We look for the number of layers that brings the minimum direct gap of In2SeS (R3m) to 1.842 eV, allowing a deviation of 0.060 eV. The runs are HSE06@PBE calculations carried out in GPAW 26.7.0. The crystal structures had been relaxed beforehand with a different method, PBE+D3(BJ). Calculations are available only at 1, 2, 3 and 4 layers, so the answer has to be chosen from among these settings.

Starting at 1 layer, the result is 2.531 eV. We started at one end of the available settings, and the value there is too high. Only the settings on the opposite side can help, so the next run uses 3 layers and yields 1.526 eV. With the target between the values at 1 layer and 3 layers, a run at 2 layers in between is the natural next step. It yields 1.854 eV. This meets the target of 1.842 eV within the tolerance, which ends the search.